Surface energy across films that contain tungsten: search for a target value

Goal: a surface energy of 3.4 J/m² (tolerance 0.1 J/m²) among 10 films that contain tungsten. Method: PBE in GPAW, one candidate per run. The mean nearest-neighbour distance of each candidate is known from earlier calculations and is listed below.

| candidate | crystal structure | film | mean nearest-neighbour distance (Å) |
|---|---|---|---|
| WMoSi4(110) | P4/mmm | 6.8 Å | 2.558 |
| W2Mo(010) | Cmmm | 14.3 Å | 2.697 |
| NbW2Si6(001) | C2/m | 13.5 Å | 2.566 |
| W3Mo(0001) | R-3m | 3.7 Å | 2.475 |
| CoPtW2P2(100) | Pmn2_1 | 7.9 Å | 2.334 |
| W5Mo2(001) | C2/m | 15.8 Å | 2.673 |
| NbWSi4(100) | C2/m | 16.1 Å | 2.602 |
| TiW(100) | P2_1/m | 5.5 Å | 2.620 |
| TaNbWC3(010) | Imm2 | 6.7 Å | 2.139 |
| WMoSi2Ge2(100) | C2/m | 8.1 Å | 2.598 |

For films that contain tungsten, earlier results show that a larger mean nearest-neighbour distance mostly goes with a higher surface energy, and I choose the next candidate on that basis. I began with NbW2Si6(001), whose surface energy I calculated as 2.5 J/m². Since the value falls short of the target, I took W2Mo(010), whose mean nearest-neighbour distance is larger at 2.697 Å. The result was 3.7 J/m². Linear estimate: mean nearest-neighbour distance of about 2.664 Å. Nearest remaining candidate: W5Mo2(001), 2.673 Å. Result: 3.4 J/m². That matches the target of 3.4 J/m² within the tolerance, so this is the crystal I was after.